The band gap of 11 crystals that contain sulfur is calculated one candidate at a time, with PBEsol+D3(BJ) in GPAW, until one comes within 0.1 eV of 2.0 eV. Structural relaxation preceded these calculations and was performed with PBE. The following table gives the known mean atomic mass of every candidate.

```
candidate  structure  mean atomic mass (u)
AuSbS2          C2/m                  95.7
InSbS2O2        Cmmm                  55.4
MgZn2CdS4         Pm                  49.5
LuS        rock salt                 103.5
Cd4TeSeS2         Pm                  90.0
Na4SnS4      P-42_1c                  37.7
CuSbS2          C2/m                  62.4
MgCdSeS         P3m1                  61.9
Cs2S3         Cmc2_1                  72.4
CdSO4         Pmn2_1                  34.7
NaInCuS3        Imm2                  49.6
```

Previous results for crystals that contain sulfur show mean atomic mass and band gap varying in opposite directions in most cases, those with a higher mean atomic mass having a smaller band gap. This was used to direct the search.

1. The first candidate is LuS, with a calculated band gap of 0.0 eV.
2. The value falls short of the target. The next candidate therefore has a lower mean atomic mass: CuSbS2, at 62.4 u, which gives 0.0 eV.
3. This result is too low, so a crystal with a lower mean atomic mass is taken next: CdSO4, with 34.7 u. It gives 3.0 eV.
4. A linear estimate based on the two most recent results suggests a mean atomic mass near 43.9 u. Calculated next is MgZn2CdS4, the nearest remaining at 49.5 u, giving 1.8 eV.
5. The result lies below the target, so Na4SnS4, whose mean atomic mass is lower at 37.7 u, is calculated next. It yields 2.0 eV.

Its value lies within the tolerance, and it is thus the crystal sought.